Among 11 crystals of two elements, the search looks for one with a volume per atom of 6.6 Å³, within 0.5 Å³. Each candidate is calculated separately with PBE in VASP. For all candidates, the mean atomic mass is known beforehand:

```
candidate,structure,mean atomic mass (u)
B3C2,P4mm,11.29
Li2Bi,cubic Laves,74.29
WS2,rutile,82.65
PtSe2,rutile,117.67
TiTa2,Immm,136.59
Al2Pt,P-62m,83.01
Ti2Ga3,P4/m,60.98
CuO,P1,39.77
ScMo3,Cu3Au type,83.20
RuSi6,Fmm2,38.51
TaN,zinc blende,97.48
```

Earlier results for crystals of two elements show that those with a higher mean atomic mass mostly have a larger volume per atom. The search uses this to choose the next candidate. For RuSi6, the first candidate, the result is 14.9 Å³. Too high. The next candidate, B3C2, has a lower mean atomic mass of 11.29 u and gives 6.8 Å³. This crystal meets the target of 6.6 Å³, found after two runs.